### Finding a crystal with a given elastic constant C12 among crystals of two elements

In this example we search among 14 crystals of two elements. The goal is an elastic constant C12 of 51.8 GPa, within 5.0 GPa. We run PET-MAD-S 1.6 calculations in UPET, one candidate after another.

Here is a table of the volume per atom for all candidates. The values come from earlier calculations.

| candidate | structure | volume per atom (Å³) |
|---|---|---|
| Al2Se3 | R-3c | 20.57 |
| SnH2 | fluorite | 12.69 |
| NaH | rock salt | 13.69 |
| TaN | WC type | 10.74 |
| Ag2O | Pn-3m | 18.02 |
| CaBi3 | Cu3Au type | 30.63 |
| Ta4Al3 | P6/mmm | 16.45 |
| Th2Ag | I4/mcm | 27.91 |
| Si7Ge | I-42m | 20.46 |
| CuO | wurtzite | 11.19 |
| Hf2Zn | I4/mmm | 19.42 |
| Sn3As4 | P6_3/m | 32.99 |
| CdCu | CsCl type | 15.70 |
| OsSi | CsCl type | 12.59 |

Earlier results for crystals of two elements show a trend. Those with a larger volume per atom mostly have a lower elastic constant C12. We use this to guide our choice.

First we calculate CdCu. The result is 89.0 GPa. The value lies above the target. The next candidate should have a larger volume per atom. Al2Se3 has 20.57 Å³, and it gives 58.1 GPa. The result is above what we want. We turn to Th2Ag, which has a larger volume per atom of 27.91 Å³. Its calculation gives 61.7 GPa. The result for Th2Ag is a surprise. It lies further from the target, although the volume per atom suggested otherwise. The volume per atom is not the only factor. The search continues. To bring the value down, the next candidate has a larger volume per atom: CaBi3 (30.63 Å³). It returns 47.7 GPa. That is a match. The crystal meets the target of 51.8 GPa, and the search ends after four runs.